# Searching among point defects in crystals that contain sulfur for a given change in volume per atom

The aim is to identify, among 9 point defects in crystals that contain sulfur, one with a change in volume per atom of 4.659 % within 0.200 %, and to this end the candidates are calculated one at a time with rSCAN in VASP 6.6.1. Previous calculations supply the distance to the site's neighbours of all candidates considered here, which are listed in the following table.

```
candidate  crystal structure                                                                defect  mean distance to neighbours (Å)
ZnS              zinc blende                                                              12.5% Br                             2.80
K2SnAs2S6                P-3                                                              16.7% Cl                             2.89
Mg2ZnCdS4               R-3m                                                              6.25% Cl                             2.78
TaInS2                 P-6m2                                            Br-doped, cell of 36 atoms                             2.63
Li4SeS                  R-3m                                                                25% As                             2.59
Li2S            antifluorite                                            Cd-doped, cell of 48 atoms                             2.72
Cd3HgTe3S               P3m1                                                               16.7% P                             2.58
CdS                rock salt                                                                25% Sb                             2.76
Ni3Pb2S2                R-3m  Sb-doped, −1.5% biaxial strain in the (0001) plane, cell of 28 atoms                             2.62
```

For point defects in crystals that contain sulfur, earlier results indicate that a larger distance to the site's neighbours mostly comes with a larger change in volume per atom. This relation is used to direct the search.

The search begins with Mg2ZnCdS4 with 6.25% Cl, whose change in volume per atom comes out as 1.086 %.

This falls short of the target, and the search therefore turns to a crystal with a larger distance to the site's neighbours, namely K2SnAs2S6 with 16.7% Cl (2.89 Å). Its result is 7.359 %.

The result is too high, so a candidate with a smaller distance to the site's neighbours is needed, and ZnS with 12.5% Br, at 2.80 Å, gives 4.526 %.

This crystal is therefore the one that was sought, and the search ends here.